I tried to identify which of 8 crystals of space group R3m that contain iodine has a band gap matching 1.6 eV within 0.1 eV. For this I ran rev-vdW-DF2 calculations in Quantum ESPRESSO, one candidate at a time.

I started from earlier calculations of the volume per atom, which I collected for all candidates in this table:

\begin{tabular}{lr}
\hline
candidate & volume per atom (Å³) \\
\hline
SrPbAsI & 34.609 \\
GaAuIN & 21.254 \\
Tl2GeI3Cl3 & 32.637 \\
ScAuIN & 18.994 \\
InTlGeI3Cl3 & 32.609 \\
PbIBr & 39.118 \\
SrPbSbI & 38.187 \\
SrPbPI & 33.087 \\
\hline
\end{tabular}

My choice was guided by a trend in earlier results for crystals of space group R3m that contain iodine: those with a larger volume per atom mostly also have a larger band gap. The first candidate I calculated was PbIBr, and its band gap came out as 2.3 eV. Since the result was above the target, I moved to a smaller volume per atom and tried SrPbPI (33.087 Å³), which gave 1.6 eV. The calculation for SrPbPI gave 1.6 eV, which is close enough to 1.6 eV. In total I needed two runs.